Selecting one of the crystals with the rock-salt structure by its elastic constant C12

This section describes how I searched 12 crystals with the rock-salt structure for an elastic constant C12 of 165.85 GPa (within 4.00 GPa), computing the elastic constant C12 for each candidate in turn with PBE in GPAW. The formation energy of each candidate is known from earlier calculations and is listed below.

| candidate | formation energy (eV/atom) |
|---|---|
| SrTe | -1.74 |
| YSb | -1.19 |
| ZrC | -0.95 |
| AgCl | -0.45 |
| InSe | -0.44 |
| HfN | -1.68 |
| LaSb | -1.28 |
| NaF | -2.71 |
| ScSb | -0.95 |
| LaAs | -1.56 |
| BaSe | -2.06 |
| MoC | 0.09 |

To choose among the candidates, I relied on earlier results for crystals with the rock-salt structure: in these, the elastic constant C12 is mostly higher where the formation energy is higher.

1. For the first candidate, LaAs, the calculation gives 23.03 GPa.
2. To raise the result, I turned to MoC, which has a higher formation energy of 0.09 eV/atom. Its result is 168.39 GPa.

For MoC, I obtain 168.39 GPa, which satisfies the target after two runs.